Using VASP with PBEsol, the formation energy is calculated for candidates from 12 crystals that contain cobalt, one at a time, until one reaches -0.1409 eV/atom within 0.0200 eV/atom.

The candidates, with their previously known mean atomic masses, are these:

| candidate | structure | mean atomic mass (u) |
|---|---|---|
| Co3Ni | Imm2 | 58.87 |
| MnCo9Pt2 | P-3m1 | 81.29 |
| Fe3Co5 | Pm | 57.78 |
| CoSiGe | P4/mmm | 53.22 |
| Mn3Co4Ni | Amm2 | 57.40 |
| MnCo2Sn | Heusler | 72.88 |
| FeCoSn2 | P6/mmm | 88.05 |
| Co3RuSi3Ge | R3 | 54.34 |
| Co5Ru | C2/m | 65.96 |
| LiCo2O3 | C2/c | 28.80 |
| MnCo | CsCl type | 56.94 |
| Co2IrRuSi8 | Pmmm | 52.99 |

In earlier work on crystals that contain cobalt, those with a higher mean atomic mass were mostly found to have a higher formation energy. Candidates are picked with this in mind.

The search starts with MnCo9Pt2, which gives 0.0201 eV/atom. The result lies above the target. The next choice, MnCo2Sn, has a lower mean atomic mass of 72.88 u and gives -0.1256 eV/atom. The result is within tolerance of the target, which identifies this as the crystal sought.